The pressure is varied until the lattice parameter a of MgSnBi2O6 (Cm), calculated with PBE in the unnamed code, lies within 0.0100 Å of 5.8804 Å. Calculations are available only at 0, 2.5, 5 and 7.5 GPa.

The first run, at 0 GPa, gives 6.0241 Å.

2.5 GPa comes next and gives 5.9452 Å. It was chosen because the value so far is too high and pressure usually shortens the lattice parameters.

A linear estimate from the last two runs puts the target near 4.6 GPa. The closest available setting is 5 GPa, which gives 5.8787 Å.

That lies close enough to the target of 5.8804 Å, and the search stops here.